This search goes through 16 crystals that contain magnesium to find one with a minimum direct gap of 1.757 eV within 0.100 eV. Candidates are calculated one by one using r2SCAN+rVV10 in VASP. Before running these calculations, we relaxed all structures with PBE. We already know the mean atomic mass of all candidates. Here it is:

| candidate | mean atomic mass (u) |
|---|---|
| MgCd3S4 (Amm2) | 61 |
| MgCO3 (R-3c) | 17 |
| YMg2NbO6 (Cc) | 33 |
| Mg2GeSnO6 (R3) | 34 |
| MgTi2O5 (Cmcm) | 25 |
| Ba3Mg2CdB3O9F3 (R3) | 38 |
| Mg2Zn2CdO5 (R3m) | 37 |
| Mg2InTlH6 (P4/mmm) | 37 |
| MgS (rock salt) | 28 |
| MgCd2SnS4 (Pmm2) | 62 |
| KMgSb (P4/nmm) | 62 |
| Mg4SiGe2SnN8 (P1) | 31 |
| MgTi2O5 (Pmmn) | 25 |
| Mg2VAlO6 (Cc) | 22 |
| MgZnO2 (P3m1) | 30 |
| Mg2BeCd2Te5 (R3m) | 92 |

Among crystals that contain magnesium, a higher mean atomic mass mostly goes with a smaller minimum direct gap, according to earlier results. That helps us decide which candidate to try.

For MgCd2SnS4, the first crystal we try, the result is 1.953 eV.

That is too high, so we move to a crystal with a higher mean atomic mass: Mg2BeCd2Te5, at 92 u. It gives 1.814 eV.

Its value is close enough to 1.757 eV, which makes it the crystal we wanted. The search took two runs.